Finding the thickness of a film with (0001) faces that gives Li3Al2 (R-3m) a target work function

The question is at which thickness of a film with (0001) faces the work function of Li3Al2 (R-3m) reaches 2.790 eV, within 0.070 eV. This is answered by calculations with PBE in GPAW. Calculations can be carried out at 4.7, 9.4, 14.1 and 18.8 Å only.

At 9.4 Å, a value of 4.172 eV is obtained. Too high a value is obtained. To find the direction, a further run was made at 18.8 Å, with a result of 4.227 eV. The direction was wrong. At 4.7 Å, on the other side, 2.780 eV is obtained. The result is close enough to the target of 2.790 eV, and three runs were needed in total.

All runs described above are listed below in the order in which they were carried out.

| thickness (Å) | work function (eV) |
|---|---|
| 9.4 | 4.172 |
| 18.8 | 4.227 |
| 4.7 | 2.780 |